Here the biaxial strain in the (0001) plane is varied until the strain normal to the plane of Si3Ge (R3m) lies within 0.06 % of -0.57 %. Every run uses LDA and the program CP2K 2026.2. The calculations can be carried out only at the following settings: -1.5, -0.75, +0.75 and +1.5 %.

The opening run is made at +0.75 %, and it returns -0.30 %.

As the current value is too high and a crystal that is stretched in a plane usually gets thinner across it, the search moves to +1.5 %. This gives -0.59 %.

We are within the tolerance, so the search is complete.